The target was a maximum zone-centre phonon frequency without LO shift of 723.99 cm⁻¹, with a tolerance of 20.00 cm⁻¹, and the candidates were 12 crystals with the cubic perovskite structure. Each run used CHGNet 0.3.0 in the chgnet package and covered a single candidate.

Before the search, we gathered the bulk modulus of each candidate from earlier calculations:

| candidate | bulk modulus (GPa) |
|---|---|
| PbZrO3 | 174.10 |
| CsGeI3 | 20.02 |
| BaZrO3 | 149.24 |
| MgTaO3 | 184.14 |
| BaSnO3 | 119.47 |
| CsGeBr3 | 20.70 |
| MgSnO3 | 198.33 |
| SrSnO3 | 158.47 |
| HfPbO3 | 169.68 |
| CaSnO3 | 185.46 |
| SnPbO3 | 136.52 |
| MgCrO3 | 147.19 |

Earlier data on crystals with the cubic perovskite structure showed a higher bulk modulus mostly paired with a higher maximum zone-centre phonon frequency without LO shift. The next candidate was chosen with this in mind. For the first candidate, MgCrO3, the calculation gave 538.51 cm⁻¹. The value lay below the target, so the search moved to a higher bulk modulus. For MgSnO3, with 198.33 GPa, the calculation gave 722.09 cm⁻¹. The result was within the tolerance of the target, which identified this crystal as the one sought.